For YNbGe2O8 (I-4), I searched for the strain along [100] under uniaxial stress that gives a minimum direct gap of 2.91 eV within 0.01 eV, using calculations with PBEsol in VASP 6.6.1. Runs were possible only at -2, -1, 0, +1 and +2 %, so I had to choose from these values.

My first run, at 0 %, gave 2.96 eV.
Since the result was too high and a single run did not show the direction, I ran a second calculation at −1 %, which gave 2.99 eV.
Using the last two runs for a linear estimate, I expected the target at roughly +1.7 %. At +2 %, the closest setting I had, the result was 2.85 eV.
I drew a straight line through my last two results, which crosses the target near +0.7 %. The nearest setting available was +1 %, giving 2.91 eV.
Because this result is within the tolerance of the target, I did not need any further runs.